The target is a longitudinal speed of sound of 4.52 km/s for YAs (rock salt), with a tolerance of 0.04 km/s. The setting varied is the share of Y replaced by La. Each run uses PBEsol in VASP. The set of possible settings was limited to 0, 25, 75 and 100 %.

We begin at 25 %. The result is 4.99 km/s. The target is lower than this. A second point at 0 % is taken to find the direction. It returns 5.23 km/s. Fitting a straight line to the last two runs points to about 74 %. We take 75 % as the nearest option. The result is 4.64 km/s. The last two runs suggest, on a straight line, a setting of about 90 %. The closest available choice is 100 %, which gives 4.51 km/s. The result falls within the tolerance. In total, the search took four runs.

The runs described above are summarised here in the order in which they were performed.

| share replaced (%) | longitudinal speed of sound (km/s) |
|---|---|
| 25 | 4.99 |
| 0 | 5.23 |
| 75 | 4.64 |
| 100 | 4.51 |